## Which of the point defects in crystals that contain antimony has the wanted change in volume per atom

Here the question is which of 12 point defects in crystals that contain antimony gives a change in volume per atom of 1.3 %. A deviation of 0.1 % is allowed. The change in volume per atom is calculated candidate by candidate, using rev-vdW-DF2 in VASP. The table below shows the distance to the site's neighbours for each candidate. These values come from earlier calculations.

| candidate | crystal structure | defect | mean distance to neighbours (Å) |
|---|---|---|---|
| Sb2Se3 | Pnma | Cl-doped, cell of 40 atoms | 2.92 |
| Ge2BiSbTe5 | P3m1 | 5% As | 2.84 |
| SnBiSbTe4 | R3m | I-doped, cell of 28 atoms | 3.35 |
| SbSeI | P2_1/c | As-doped, cell of 36 atoms | 2.75 |
| VSbSe4 | P-6m2 | Ti-doped, +2% biaxial strain in the (0001) plane, cell of 24 atoms | 2.60 |
| GeBi2Sb2Te7 | P3m1 | Cl-doped, cell of 36 atoms | 2.99 |
| Sb4Te3Se3 | P-1 | Pb-doped, cell of 30 atoms | 3.14 |
| GeBiSbSe4 | R3m | Mg-doped, cell of 28 atoms | 2.80 |
| TlSbO2 | P4mm | 12.5% Zn, −2.25% biaxial strain in the (001) plane | 2.08 |
| AlGe2SbTe5 | P3m1 | I-doped, cell of 36 atoms | 3.12 |
| ScGeSbTe4 | R3m | P-doped, cell of 28 atoms | 2.57 |
| PtGeSb2Te5 | P3m1 | In-doped, cell of 36 atoms | 3.09 |

The choice is guided by earlier results. In point defects in crystals that contain antimony, the distance to the site's neighbours and the change in volume per atom mostly rise together. A larger distance to the site's neighbours points to a larger change in volume per atom. The first calculation is for Ti-doped VSbSe4. It gives a change in volume per atom of -0.5 %. The result is below the target. A crystal with a larger distance to the site's neighbours is needed. In-doped PtGeSb2Te5 has a distance to the site's neighbours of 3.09 Å, and it gives 1.1 %. Use a straight line through the two latest results. It suggests a distance to the site's neighbours of about 3.15 Å. The nearest candidate left is Pb-doped Sb4Te3Se3, at 3.14 Å. It gives 0.2 %. Pb-doped Sb4Te3Se3 shows the limits of the guide. Its result is further from the target. The distance to the site's neighbours does not explain everything. The search goes on. Since the value is too low, a candidate with a larger distance to the site's neighbours is chosen next. This is I-doped SnBiSbTe4, whose distance to the site's neighbours is 3.35 Å, and its result is 1.3 %. This crystal meets the target of 1.3 %. The search is complete.